Which of the films with (001) faces has the ionisation energy we need

I looked for one of 13 films with (001) faces with an ionisation energy of 7.23 eV within 0.10 eV, calculating the candidates one by one with PBEsol in CP2K 2026.2. From earlier calculations, the mean nearest-neighbour distance of each candidate is as follows:

| candidate | crystal structure | film | mean nearest-neighbour distance (Å) |
|---|---|---|---|
| HfO2(001) | P2_1/c | 5.2 Å | 1.96 |
| NaF(001) | rock salt | 11.7 Å | 2.33 |
| Cu2S(001) | – | 8 Å, Cu at the surface | 2.21 |
| LuScO3(001) | C2/m | 5.9 Å | 2.09 |
| TaAlO4(001) | P2/c | 4.9 Å | 1.83 |
| Hf3TiO8(001) | Immm | 10.0 Å | 1.97 |
| Sn3Se2O4(001) | – | 8 Å, Se at the surface | 2.19 |
| Li2Cu4S3(001) | – | 8 Å, Li at the surface | 2.33 |
| Sr3Pb2S5(001) | – | 15 Å, Pb at the surface | 2.89 |
| CdPbF4(001) | – | 8 Å, Cd at the surface | 2.29 |
| Cu4Ag2S3(001) | – | 8 Å, Ag at the surface | 2.30 |
| BaSnPbO4(001) | – | 13 Å, Pb at the surface | 2.26 |
| TiO2(001) | I4_1/amd | 4.8 Å | 1.92 |

Within films with (001) faces, earlier results point to a lower ionisation energy for those with a larger mean nearest-neighbour distance in most cases, so I used that as a guide.

I started with Sn3Se2O4(001), which came out at 5.88 eV. Since the result is below the target, I picked HfO2(001), whose mean nearest-neighbour distance is smaller, at 1.96 Å. It came out at 7.26 eV. This crystal fits the target, so no further candidates needed checking.